Which of 12 crystals that contain gallium had a mean nearest-neighbour distance of 2.4358 Å, to within 0.0100 Å, was determined by calculating one candidate at a time with PBE+D3(BJ) in GPAW 26.7.0. The table below gave the known mean atomic mass of each candidate.

```
candidate,structure,mean atomic mass (u)
Ga4Te3Se,P3m1,92.6
Al2Ga5InS8,P3m1,48.4
Ta2GaBiSe8,P2,106.0
Ga2In2SeS3,P3m1,68.0
GaAuSeS,P-6m2,94.4
GaAuS2,P4/nmm,82.7
Al4Ga2In2Te3Se5,Pm,78.4
GaS,R-3m,50.9
GaIn5Se6,Cm,93.1
Ga6Te2Se3S,P321,78.5
Ga3As2P,I-4m2,65.0
Ga2Sb2Te3Se3,Cm,100.3
```

The choice of candidates followed earlier results for crystals that contain gallium, in which a higher mean atomic mass mostly came with a larger mean nearest-neighbour distance.

1. The search started with Ga4Te3Se, for which the result was 2.5403 Å.
2. Since the value was above the target, the search moved to a lower mean atomic mass with Ga2In2SeS3, at 68.0 u, which gave 2.4782 Å.
3. A linear estimate through the last two results suggested a mean atomic mass near 51.2 u. The nearest remaining candidate, GaS at 50.9 u, yielded 2.3577 Å.
4. A straight line through the last two results put the target at a mean atomic mass of about 62.0 u. Of the remaining candidates, Ga3As2P (65.0 u) came nearest and gave 2.4284 Å.

With this result, the crystal that had been sought was found after four runs.